Which pressure gives ScB2 (P6/mmm) a Poisson's ratio of 0.1554, to within 0.0020? PET-OMAD-S runs in UPET 0.3.1 settle this. Runs are possible only at the following settings: 0, 5, 10, 15 and 20 GPa.

A first run at 0 GPa yields 0.1199. Since the first run sat at one end of the range and came out too low, only the settings on the opposite side are left. 5 GPa is next and gives 0.1210.

Not far enough yet. At 10 GPa, further in the same direction, the result is 0.1313. Drawing a straight line through the last two results puts the target near 21.7 GPa. The run at 20 GPa, the nearest setting, gives 0.1553. This lies within the tolerance of the target, so no further run is needed. Total: four runs.